# Searching among crystals of two elements for a chosen density

Calculations with SevenNet-0 in SevenNet 0.13.0 are used to identify which of 11 crystals of two elements reaches a density of 13.68 g/cm³, within 0.50 g/cm³. The candidates are treated one at a time.

The mean atomic mass is already known for each candidate and is listed in the following table.

```
candidate,structure,mean atomic mass (u)
LaBr3,P6_3/m,94.7
NdO,rock salt,80.1
Ta2S5,Cmmm,74.6
BaO,P4/nmm,76.7
IrMo,R-3m,144.1
TaMo,Cmmm,138.4
VN,WC type,32.5
Pt3Ge,I4/mcm,164.5
Ir2P,antifluorite,138.5
Li2O,antifluorite,10.0
SiGe,Pmma,50.4
```

The choice of candidates is guided by a trend seen in earlier results for crystals of two elements, in which a higher mean atomic mass is mostly accompanied by a higher density.

1. The first calculation, for Ir2P, yields 15.75 g/cm³.
2. The last result lies above the target, which points to a crystal with a lower mean atomic mass. TaMo, at 138.4 u, produces 13.55 g/cm³.

With this value close to 13.68 g/cm³, the search has found its crystal after two runs.